Determination of the biaxial strain in the (001) plane at which CeCo2Si2 (I4/mmm) attains a specified mean nearest-neighbour distance

The biaxial strain in the (001) plane at which the mean nearest-neighbour distance of CeCo2Si2 (I4/mmm) reaches 2.4374 Å, within 0.0030 Å, is sought. It is determined by calculations with r2SCAN+SOC in the unnamed code. The available settings are restricted to -2, -1, 0, +1 and +2 %.

The search is begun at 0 %, where 2.4264 Å is found. So far the value is too low. It is known that stretching a crystal usually moves its atoms apart, and the search is therefore moved to +1 %, where 2.4389 Å results. The tolerance is met, and no further runs are needed. In all, two runs were made.